### A search over biaxial strain in the (001) plane for the wanted volume per atom of BiFeO3 (P4mm)

Which biaxial strain in the (001) plane brings the volume per atom of BiFeO3 (P4mm) to 13.29 Å³? We accept anything within 0.02 Å³. To find out, we run rev-vdW-DF2 in VASP 6.6.1. There are runs at -1.5, 0, +1.5 and +3 %. Those are the only settings we can use.

First try: 0 %. That gives 13.11 Å³.

The value came out too low. What we know is that stretching a crystal usually gives it more volume. So +3 % is the sensible next step. It gives 13.29 Å³. This meets the target 13.29 Å³ within the tolerance. No more runs are needed.